Aim: the biaxial strain in the (100) plane that brings the volume per atom of HfTa2Ge6 (C222) to 15.7 Å³, within 0.1 Å³. Method: r2SCAN in VASP. The set of settings I can compute is fixed to -3, -2, -1 and 0 %, and no other setting can be checked.

My first calculation is at 0 %, with a result of 16.4 Å³. The result so far is too high. Since stretching a crystal usually gives it more volume, I move to −2 %, which gives 15.9 Å³.

I estimate the target at about −2.8 % with a straight line through the previous two runs. Running at −3 %, the nearest setting, I obtain 15.7 Å³. This is close enough to 15.7 Å³, so no further run is needed.